This search looked for the biaxial strain in the (001) plane at which ZrTiO4 (I-4m2) had a band gap of 2.21 eV, within 0.02 eV. All runs used LDA in VASP 6.6.1. Runs were limited to -3, -2, -1 and 0 %, and the answer was sought among these settings only.

We started at −2 %, which gave 2.43 eV. Because the value was too high and one run could not tell the direction, the next run was placed at −1 %. It gave 2.32 eV.

A linear estimate from the last two runs put the target at about 0.0 %, so we ran at 0 %, the closest setting available. It gave 2.22 eV. This was close enough to the target, and we stopped the search at that point.